This section searches 10 crystals of space group P3m1 that contain oxygen for a minimum direct gap of 0.58 eV ± 0.10 eV. Calculations use PBE in the unnamed code, one candidate at a time. Earlier calculations give the following formation energy for each candidate.

```
candidate	formation energy (eV/atom)
SrCeO3	-3.0926
Zn3CdO4	-1.2831
MgSn5O6	-1.1896
LiGaInCuO4	-1.4084
MgBe3O4	-2.5525
MgSn2O3	-1.4166
MgZn4SnO6	-1.5069
LaY2ScO6	-3.3857
Mg3CdO4	-2.1817
CaTiSO2	-2.5115
```

Earlier results for crystals of space group P3m1 that contain oxygen show that those with a higher formation energy mostly have a smaller minimum direct gap. This guides the choice of candidates.

First calculated: SrCeO3, with a minimum direct gap of 1.94 eV.

The value is too high. Mg3CdO4, whose formation energy is higher at -2.1817 eV/atom, is calculated next and gives 1.25 eV.

Linear estimate from the last two results: formation energy ≈ -1.2972 eV/atom. Nearest remaining candidate: Zn3CdO4 (-1.2831 eV/atom), result 0.21 eV.

A straight line through the last two results puts the target at a formation energy of about -1.6028 eV/atom. Of the candidates left, MgZn4SnO6 comes nearest, at -1.5069 eV/atom, and it gives 0.62 eV.

This is the crystal being searched for, and the search ends.